To find a crystal among 11 films that contain molybdenum whose surface energy equals 3.079 J/m² within 0.100 J/m², we calculated the surface energy candidate by candidate using r2SCAN in VASP.

The candidates and their mean nearest-neighbour distance, taken from earlier calculations, are summarised in the following table.

| candidate | crystal structure | film | mean nearest-neighbour distance (Å) |
|---|---|---|---|
| NbMo2(10-10) | P-3m1 | 7.7 Å | 2.5792 |
| CaMoO4(001) | I4_1/a | 5.7 Å | 1.8641 |
| WMoSi4(010) | Cmmm | 11.7 Å | 2.5414 |
| TiMoN(110) | I4_1md | 7.4 Å | 1.9879 |
| TiMoN2(10-10) | P-3m1 | 7.4 Å | 2.0718 |
| Ni2MoSi3(11-20) | R3m | 3.7 Å | 2.2576 |
| TaWMo3(010) | Cm | 6.7 Å | 2.6766 |
| Ta2W2Mo(010) | Cm | 9.0 Å | 2.6911 |
| TiMoSi2(100) | Pmn2_1 | 7.9 Å | 2.4320 |
| Co2MoB4(001) | Immm | 18.5 Å | 1.9256 |
| HfMoO5(010) | Cm | 3.8 Å | 1.8515 |

The choice of candidates was guided by earlier results for films that contain molybdenum, in which a larger mean nearest-neighbour distance mostly goes together with a higher surface energy.

The first candidate, TaWMo3(010), gives a surface energy of 3.199 J/m². The value exceeds the target, and we therefore selected NbMo2(10-10), whose mean nearest-neighbour distance of 2.5792 Å is smaller. Its calculation gives 3.061 J/m². This crystal is therefore the one sought, and the search ended after two runs.